The strain along [001] under uniaxial stress at which LaTaO4 (P2/c) attains a volume per atom of 13.705 Å³, within 0.004 Å³, is sought through calculations with r2SCAN+rVV10 in the unnamed plane-wave code. The runs are restricted to -1, -0.5, 0, +0.5 and +1 %.

The first run, at 0 %, gives 13.662 Å³. The result is too low, and because stretching a crystal usually gives it more volume, the correction points toward +1 %. The run there gives 13.704 Å³. This meets the target within the tolerance and concludes the search.